This search uses PBEsol in VASP 6.6.1 to find out at which biaxial strain in the (111) plane the mean nearest-neighbour distance of PbS (rock salt) comes to 2.965 Å, within 0.002 Å. The available settings are limited to -1.5, 0, +1.5 and +3 %.

The search opens with a run at 0 %. The result is 2.951 Å. The value so far is too low. Since stretching a crystal usually moves its atoms apart, the next run uses +1.5 %, which gives 2.965 Å. That falls within tolerance, which finishes the search in two runs.